Out of 10 crystals of three elements, the goal is one with a minimum direct gap of 1.4 eV, within 0.1 eV. Candidates are calculated one after another with RPBE in VASP 6.6.1. Previous calculations have already provided the mean nearest-neighbour distance of all candidates, as shown here:

```
candidate         structure  mean nearest-neighbour distance (Å)
KNbO3      cubic perovskite                               2.1965
AlGaO3                  R-3                               1.9126
Al3As2P               I-4m2                               2.4554
BaMg2P2               P-3m1                               2.7881
AlBiO3             P6_3/mmc                               1.9944
AlBN2                    Cm                               1.6799
Sc3In2N5             I4/mmm                               2.2691
BaMg2Sb2              P-3m1                               3.0718
BaMg2As2              P-3m1                               2.8748
YTaO4                 P-4m2                               2.1091
```

For crystals of three elements, previous results suggest that the mean nearest-neighbour distance and the minimum direct gap tend to move in opposite directions. So a candidate with a larger mean nearest-neighbour distance is likely to have a smaller minimum direct gap. First up is YTaO4, with a minimum direct gap of 2.8 eV. We are above the target, so I chose BaMg2P2, which has a larger mean nearest-neighbour distance (2.7881 Å). The calculation gives 1.9 eV. Too high. A larger mean nearest-neighbour distance should help, so BaMg2Sb2 is next, with a mean nearest-neighbour distance of 3.0718 Å, and it gives 1.4 eV. So this crystal is the one, found after three runs.